Finding a crystal with a chosen electron affinity among films with (11-20) faces

Which crystal should we pick? The candidates are 10 films with (11-20) faces. The goal is an electron affinity of 3.132 eV, within 0.050 eV. We compute the electron affinity of each candidate separately, with PBEsol in Quantum ESPRESSO. From earlier calculations, we have the following values of band gap.

| candidate | crystal structure | film | band gap (eV) |
|---|---|---|---|
| Cd4Te2SeS(11-20) | R3m | 8.8 Å | 1.35 |
| In5Sb2As3(11-20) | R3m | 4.4 Å | 1.30 |
| BN(11-20) | wurtzite | 12.7 Å | 3.95 |
| GeSnSeS(11-20) | R3m | 8.0 Å | 0.74 |
| YAl2InN4(11-20) | R3m | 6.3 Å | 0.53 |
| SnGeSiC(11-20) | P3m1 | 7.4 Å | 0.27 |
| YHSe(11-20) | P-6m2 | 9.5 Å | 1.62 |
| SnPbTeS(11-20) | R3m | 6.5 Å | 0.34 |
| La2MgTiO6(11-20) | R-3 | 11.1 Å | 3.19 |
| Zn3Te2S(11-20) | P3m1 | 6.2 Å | 1.70 |

We can use a trend seen in films with (11-20) faces. Those with a larger band gap mostly have a smaller electron affinity.

We begin with In5Sb2As3(11-20). Its calculated electron affinity is 3.682 eV. Since the value exceeds the target, the next candidate should have a larger band gap. This is La2MgTiO6(11-20), at 3.19 eV, which yields 2.869 eV. Since the value is too low, a crystal with a smaller band gap is chosen next. This is YHSe(11-20), with 1.62 eV, and it gives 3.135 eV. So this is the crystal that matches the target of 3.132 eV. The search ends.